The target is a maximum gap near the Fermi level of 0.57 eV, within 0.05 eV. There are 11 bismuth-doped crystals that contain nitrogen to choose from. Each is calculated in turn with r2SCAN in VASP 6.6.1. For each candidate, earlier calculations provide the change in volume per atom. These values are given in the table.

\begin{tabular}{lrrr}
\hline
candidate & crystal structure & defect & change in volume (\%) \\
\hline
Si3N4 & I-43d & Bi-doped, cell of 28 atoms & 6.40 \\
Mg2SiGeN4 & P2\_1 & Bi-doped, cell of 32 atoms & 4.20 \\
Hf3N4 & I-43d & Bi-doped, cell of 28 atoms & 3.18 \\
Sr2ZnN2 & I4/mmm & Bi-doped, cell of 25 atoms & -0.82 \\
InN & wurtzite & Bi-doped, cell of 36 atoms & 1.62 \\
Ge3Sn3N8 & R-3m & Bi-doped, cell of 28 atoms & 2.55 \\
AgCSN & Pnnm & Bi-doped, cell of 32 atoms & 3.42 \\
SiGe3Sn2N8 & Pm & Bi-doped, cell of 28 atoms & 1.66 \\
GaN & wurtzite & Bi-doped, cell of 36 atoms & 3.68 \\
Hf2CN4 & P-3m1 & Bi-doped, cell of 28 atoms & 2.66 \\
Si3Ge3N8 & R3 & Bi-doped, cell of 28 atoms & 4.93 \\
\hline
\end{tabular}

Among bismuth-doped crystals that contain nitrogen, a larger change in volume per atom mostly goes with a larger maximum gap near the Fermi level. This follows from earlier results and guides the search. First, Bi-doped Hf2CN4 is calculated. The result is 2.28 eV. Too high. A crystal with a smaller change in volume per atom is next. Bi-doped Sr2ZnN2 has -0.82 % and gives 0.56 eV. The result is close enough to the target of 0.57 eV. This crystal is the answer, found after two runs.